The task is to find a crystal with a maximum zone-centre phonon frequency without LO shift of 983 cm⁻¹, within 30 cm⁻¹, among 14 crystals of space group R3m. Each candidate is calculated separately with PBEsol in VASP. Previous calculations supply the bulk modulus for all candidates. They are listed below.

| candidate | bulk modulus (GPa) |
|---|---|
| TlCdSbS | 44 |
| VGa3O7 | 142 |
| In2PN | 86 |
| Ga3In2P5 | 75 |
| InBAsP | 82 |
| Al4Sb3As | 57 |
| In4AsP2N | 71 |
| CdSnSeS | 66 |
| NaBiTeSe | 33 |
| NaSbTeSe | 35 |
| NaAsTeSe | 39 |
| MnCdTeSe | 47 |
| CuTeCN | 42 |
| ScCdPS | 63 |

In earlier results for crystals of space group R3m, the bulk modulus and the maximum zone-centre phonon frequency without LO shift mostly rise together, so a higher bulk modulus points to a higher maximum zone-centre phonon frequency without LO shift. This rule informs the choice.

The search starts with NaSbTeSe. The result is 178 cm⁻¹.

Since the value is too low, the next candidate should have a higher bulk modulus. For Ga3In2P5 (75 GPa), the result is 373 cm⁻¹.

The result falls short of the target. We therefore turn to In2PN, whose bulk modulus of 86 GPa is higher. Its value is 485 cm⁻¹.

The straight line through the previous two results points to a bulk modulus of about 135 GPa. The nearest candidate left is VGa3O7, whose bulk modulus is 142 GPa. The result is 997 cm⁻¹.

The tolerance is satisfied. The search ends with this crystal.